For SrCaTi2O6 (I-42m), the pressure is to be found at which the mean nearest-neighbour distance comes to 2.0556 Å ± 0.0010 Å. Each setting is calculated with PBEsol in VASP. The possible settings for a run are limited to 0, 2, 4 and 6 GPa, so the answer has to be found among these values.

Starting at 0 GPa, the result is 2.0592 Å.

Because pressure usually brings the atoms closer together, a result that is too high tells us which side to search next. The protocol takes 2 GPa and obtains 2.0518 Å. No available setting meets the target. The neighbouring settings 0 GPa and 2 GPa give results on either side of 2.0556 Å, yet both fall outside the tolerance. Of the two, 0 GPa comes closest at 2.0592 Å, and linear interpolation places the target at about 1.0 GPa.